The question here is at which biaxial strain in the (100) plane the mean nearest-neighbour distance of ZnCu2GeSe4 (I-42m) reaches 2.392 Å, within 0.001 Å. We answer it with PBEsol calculations in the unnamed code. The available settings are limited to -1, 0, +1 and +2 %.

We start at −1 % and get 2.380 Å.

Our current value is too low, and stretching a crystal usually moves its atoms apart. The search therefore moves to +1 %, which gives 2.392 Å. The result falls within the tolerance, so the search is finished after two runs.